For KYS2 (R-3m), the share of S replaced by O is sought at which the density comes to 4.2 g/cm³, with a tolerance of 0.1 g/cm³. The runs are PBEsol calculations performed in GPAW 26.7.0. Only the settings 0, 25, 50, 75 and 100 % are accessible to the calculations.

The initial run is made at 25 % and yields 3.3 g/cm³. As the result is too low and its dependence on the setting is not yet known, a second run follows at 75 %, which yields 3.8 g/cm³.

The value moved towards the target but not far enough. Continuing in the same direction, the run at 100 % gives 4.2 g/cm³. With this result inside the tolerance, the search ends.